Selection from crystals of space group R3m that contain carbon by density of states near the Fermi level

The search covers 13 crystals of space group R3m that contain carbon, with the aim of finding a density of states near the Fermi level of 0.546 states/eV per atom (tolerance 0.020 states/eV per atom). Candidates were calculated one after another with r2SCAN+rVV10 in VASP. All crystal structures were relaxed beforehand with rev-vdW-DF2.

Known values of the mean atomic mass for the candidates are as follows.

```
candidate    mean atomic mass (u)
Zr2Si3Sn2C3                    54
Si3Sn2Pb2C3                    77
Si4Ge2SnC3                     41
TiSiSnC                        52
NbSiSnC                        63
ZrSi3Ge2C2                     43
Si3Sn2C5                       38
ZrBeTeC                        60
ZrSi4Ge2C3                     38
VGeSnC                         64
BeSnTeC                        67
Si3SnPbC3                      56
HfSiSnC                        84
```

For crystals of space group R3m that contain carbon, earlier results indicate that the density of states near the Fermi level tends to be higher when the mean atomic mass is higher. This was used to select the next candidate.

For VGeSnC, the first candidate, the calculated density of states near the Fermi level is 0.502 states/eV per atom.

To raise the result, a candidate with a higher mean atomic mass was selected: BeSnTeC, with 67 u. It gives 0.542 states/eV per atom.

This crystal is the one sought, and the search ends after two runs.